# Finding a crystal with a set ionisation energy among films that contain oxygen

Which of 16 films that contain oxygen reaches an ionisation energy of 6.08 eV, within 0.20 eV? We answer this with r2SCAN in VASP, calculating one candidate at a time. Earlier calculations give the mean nearest-neighbour distance of each candidate, listed below.

```
candidate      crystal structure    film  mean nearest-neighbour distance (Å)
HfO2(010)                 Pca2_1  15.0 Å                                 2.05
NbAlO4(001)                 C2/m   6.2 Å                                 1.86
Sr2PdO3(001)                Immm  12.7 Å                                 2.19
TaInO4(001)                 P2/c   5.2 Å                                 1.91
ZnO(110)             zinc blende   9.7 Å                                 1.93
Cs2O(11-20)                 R-3m   4.1 Å                                 2.65
Ba2YTaO6(110)              Fm-3m  11.9 Å                                 2.16
PbO2(001)                 rutile   8.5 Å                                 2.10
Y2O3(010)                   Pccn   6.1 Å                                 2.21
Mg5ZnO6(100)                C2/m   6.3 Å                                 2.09
TiO2(001)                   Pnma  18.1 Å                                 1.84
ScOF(010)                 P2_1/c  10.2 Å                                 2.03
Ta2CoO6(001)            P4_2/mnm   4.5 Å                                 1.87
CdO(110)             zinc blende   9.0 Å                                 2.15
TaRhO4(110)               I4_1md   7.1 Å                                 1.92
Li2O(111)           antifluorite   5.3 Å                                 1.97
```

Earlier results for films that contain oxygen show that those with a larger mean nearest-neighbour distance mostly have a lower ionisation energy. This guides the choice among the candidates.

For TaRhO4(110), the first candidate, the calculation yields 6.85 eV. That is too high, so the next candidate has a larger mean nearest-neighbour distance: ScOF(010), at 2.03 Å. It gives 3.91 eV. Too low, so we choose ZnO(110), whose mean nearest-neighbour distance is smaller at 1.93 Å. Its result is 6.09 eV. This is the crystal the search looks for, so the search stops.